Finding the pressure that gives Al (fcc) a chosen mean nearest-neighbour distance

Question: at which pressure does the mean nearest-neighbour distance of Al (fcc) reach 2.7966 Å, within 0.0050 Å? Calculations with PET-OMat-S in UPET 0.3.1 answer it. Only the settings 0, 3, 6, 9 and 12 GPa are available for runs.

The first run, at 0 GPa, gives 2.8533 Å.

The result so far is too high. As pressure usually brings the atoms closer together, the search moves to 3 GPa, which yields 2.8197 Å.

Drawing a straight line through the last two results puts the target near 5.1 GPa. The run at 6 GPa, the nearest setting, gives 2.7936 Å.

That is within the tolerance. The search stops here, after three runs.